**Locating a desired bulk modulus among crystals that contain cobalt**

The aim was to identify which of 11 crystals that contain cobalt had a bulk modulus of 247 GPa within 3 GPa. Candidates were calculated one after the other with MACE-MPA-0 in MACE 0.3.16. For each candidate, the volume per atom had been obtained in earlier calculations. These values are shown below.

\begin{tabular}{lrr}
\hline
candidate & structure & volume per atom (Å³) \\
\hline
TaCo8NiW2 & Pmm2 & 11.846 \\
Co6PtRuC2 & P4/mmm & 10.572 \\
Co2NiRu & R3m & 11.911 \\
LuCo2SiGe & I4mm & 14.856 \\
Ti4FeCoIr2 & R-3m & 14.311 \\
CoNi3B2 & Fmm2 & 8.752 \\
Fe2CoNi4Pd & C2/m & 11.886 \\
CoCu2Pt & Cmmm & 12.923 \\
NbAlCo2 & P4/mmm & 13.034 \\
Al6Co5Pd & C2/m & 12.075 \\
MnCo5Pd2 & I4/mmm & 12.455 \\
\hline
\end{tabular}

Earlier results for crystals that contain cobalt showed that those with a larger volume per atom mostly had a lower bulk modulus. This trend guided the choice of candidates.

We began with CoCu2Pt, which gave 167 GPa. Since the value fell short of the target, the next candidate was chosen with a smaller volume per atom. The calculation for CoNi3B2 (8.752 Å³) yielded 246 GPa. The result met the target of 247 GPa within the tolerance, and this crystal was taken as the one sought.